For ZnHgSe2 (R3m) I look for the biaxial strain in the (0001) plane that brings the density to 6.96 g/cm³, give or take 0.01 g/cm³, using Stillinger-Weber in LAMMPS 22 Jul 2025. I can only run the calculations at -2, -1, 0, +1 and +2 %.

The first setting I try is -1 %. Result: 7.04 g/cm³. The value so far is too high. Since stretching a crystal usually lowers its density, I moved to +1 %, which gives 6.89 g/cm³. Taking the last two points as a straight line puts the target at roughly +0.1 %, so I go to 0 %, the nearest setting. It gives 6.96 g/cm³. The result matches the target of 6.96 g/cm³ closely enough, so I end the search.